**Which strain along [100] under uniaxial stress gives GaInN2 (Cm) the wanted mean nearest-neighbour distance**

I looked for the strain along [100] under uniaxial stress that brings the mean nearest-neighbour distance of GaInN2 (Cm) to 2.021 Å, within 0.001 Å, using PET-OMat-S in UPET and trying one setting after another. I should add that I can only run the calculations at -1.6, -0.8, 0, +0.8 and +1.6 % and at nothing in between.

To begin with I tried -1.6 %, which gave 2.018 Å. Since the value was too low and stretching a crystal usually moves its atoms apart, the sensible next step was -0.8 %. It gave 2.021 Å. Since this lies within the tolerance, the search was complete after two runs.